Candidates are drawn from 13 crystals of space group Pmm2, and for each in turn the minimum direct gap is calculated with PBE in the unnamed plane-wave code. The aim is a value of 1.675 eV, within 0.050 eV. The table below lists the mean nearest-neighbour distance for each candidate, taken from earlier calculations.

```
candidate,mean nearest-neighbour distance (Å)
SrHgPBr,2.801
Si7Ge,2.373
Si7Sn,2.395
ZrWO5,1.888
Cd4SeS3,2.580
HfWO5,1.890
Mg2CdHgSe4,2.623
Ca2ZrTiO6,2.002
TiSi3O8,1.796
BaSrTiPbO6,2.115
SrHgPI,2.856
Zr2HfSiO8,1.989
MgZn2Se3,2.502
```

The choice is guided by earlier results for crystals of space group Pmm2, in which a larger mean nearest-neighbour distance is mostly accompanied by a smaller minimum direct gap.

Starting with Si7Sn, one obtains 0.417 eV. With the result below the target, TiSi3O8 follows, having a mean nearest-neighbour distance of 1.796 Å, which is smaller. Its result is 1.692 eV. As the value meets the target of 1.675 eV within the tolerance, the search ends with this crystal.